Let us find the pressure at which GaAlAs2 (R3m) reaches a density of 4.40 g/cm³, to within 0.01 g/cm³. We try settings one at a time, calculating each with GPAW at the PBE level. The available settings are limited to 0, 0.5, 1 and 1.5 GPa.

Run one is at 0 GPa and yields 4.30 g/cm³.
The value so far is too low. Since pressure raises the density, the next setting should be 0.5 GPa. It gives 4.34 g/cm³.
Still short of the target after a step in the right direction. We try 1 GPa, further on, and get 4.37 g/cm³.
Using a linear estimate through the last two points gives about 1.50 GPa. The nearest setting is 1.5 GPa, and there the value is 4.40 g/cm³.
This is within the tolerance, so the search ends here.